Here is our question. Which of 8 films with (10-10) faces has an electron affinity of 1.97 eV, within 0.06 eV? We calculate the electron affinity for one candidate at a time, using RPBE in SIESTA. All structures had been relaxed in advance. That relaxation used PBEsol, a different method.

Earlier calculations give the band gap of each candidate. The table below lists these values.

| candidate | crystal structure | film | band gap (eV) |
|---|---|---|---|
| Sr4Se3S(10-10) | R-3m | 6.3 Å | 1.38 |
| BN(10-10) | wurtzite | 11.0 Å | 3.86 |
| AlGa3In2As6(10-10) | P31m | 18.4 Å | 0.97 |
| K2GeF6(10-10) | P-3m1 | 14.6 Å | 6.17 |
| Ga3As2P(10-10) | P6_3mc | 6.8 Å | 1.26 |
| MgS(10-10) | P6_3mc | 3.5 Å | 3.86 |
| Ge(10-10) | R-3 | 3.6 Å, H-capped | 2.50 |
| SiC(10-10) | P6_3mc | 8.0 Å, H-capped | 2.85 |

The band gap is a good guide here. For films with (10-10) faces, earlier results show that a larger band gap mostly means a smaller electron affinity. We choose candidates with this in mind.

We start with Sr4Se3S(10-10). The calculation gives 2.44 eV. The target is lower than this. We move to a crystal with a larger band gap. That is Ge(10-10), at 2.50 eV. The result is 2.79 eV. With Ge(10-10), we got further from the target. The rule of thumb did not work here. Other things besides the band gap matter. The search goes on. Since the result lies above the target, the next candidate should have a larger band gap. The crystal MgS(10-10), with 3.86 eV, gives 1.99 eV. This crystal fits. The search is over.